**Finding the biaxial strain in the (010) plane that gives ScNbO4 (Cmmm) a chosen in-plane stress**

We want the in-plane stress of ScNbO4 (Cmmm) to come to 11.0 GPa, within 1.0 GPa, and ask which biaxial strain in the (010) plane achieves this. The answer comes from PBE calculations in VASP. We can carry out runs at -2.4, -1.2, +1.2 and +2.4 % and at no other settings.

We begin at -2.4 % and obtain -14.9 GPa. So far the value is too low. Physics gives a clear hint here: more stretching needs more tensile stress. Following that hint, we move to +1.2 % and obtain 6.2 GPa. A straight line through the last two runs reaches the target at about +2.0 %. The nearest setting available is +2.4 %, which gives 11.5 GPa. This result lies within the tolerance, which completes the search.

Here are all the runs from this section, arranged in the order in which they were performed.

| strain (%) | in-plane stress (GPa) |
|---|---|
| -2.4 | -14.9 |
| 1.2 | 6.2 |
| 2.4 | 11.5 |